### Finding the strain along [0001] under uniaxial stress at which CdS (wurtzite) has a given transverse strain

We want the transverse strain of CdS (wurtzite) to be 0.63 %, within 0.08 %. The question is which strain along [0001] under uniaxial stress gives this. Calculations with PET-OMAD-S in UPET answer it. Calculations are available only at -2.4, -1.2, +1.2 and +2.4 %.

Start with +1.2 %. The calculation returns -0.40 %. We have a value that is too low. It is known that a crystal that is stretched in one direction usually shrinks across it. This points to -2.4 % as the next setting. That run gives 0.79 %. The target falls between the values at -2.4 % and +1.2 %. The next setting, -1.2 %, lies between them. It gives 0.39 %. The answer is that no available setting works. The target 0.63 % lies between the results of the neighbours -2.4 % and -1.2 %, and both are outside the tolerance. The closest is -2.4 %, giving 0.79 %. A straight line through the two results reaches the target near -1.9 %.